The question considered here is which pressure gives Ti3NbSi2Ge2 (Pmmm) a lattice parameter c of 7.4373 Å, to within 0.0040 Å. It is answered with r2SCAN calculations carried out in VASP. The set of settings at which calculations were possible is limited to 0, 4, 8 and 16 GPa.

The starting point is 0 GPa, for which the calculation returns 7.5057 Å. At this stage the result is too high. It is known that pressure usually shortens the lattice parameters, and the search therefore moves to 8 GPa. This setting gives 7.4557 Å. The direction was correct but the step too small. A further run at 16 GPa yields 7.4351 Å. The result is therefore within the tolerance, and the search concludes.